**Locating a target ionisation energy within single layers**

The question is which of 9 single layers has an ionisation energy equal to 5.490 eV to within 0.100 eV. Candidates are calculated one after another with PW91, using Quantum ESPRESSO. The candidates and their band gap, as obtained in earlier calculations:

| candidate | band gap (eV) |
|---|---|
| Sc2PbTe4 | 0.89 |
| CaH2O2 | 3.71 |
| CaCdCl4 | 4.01 |
| InS | 1.63 |
| PbSb2Te4 | 0.77 |
| InTe | 1.30 |
| AgBiCl4 | 1.80 |
| KBiCl4 | 2.68 |
| CaHgCl4 | 2.56 |

Earlier results for single layers show that those with a larger band gap mostly have a higher ionisation energy. This guides the choice of candidates.

Starting with CaHgCl4, the calculation yields an ionisation energy of 7.787 eV.

The value is too high. PbSb2Te4, with its smaller band gap of 0.77 eV, is calculated next and yields 5.199 eV.

Assuming a linear relation between the last two points gives 0.97 eV. The remaining candidate closest to this in band gap is Sc2PbTe4 (0.89 eV). Its value is 5.485 eV.

The value lies within the tolerance around the target of 5.490 eV, so this crystal is the one sought.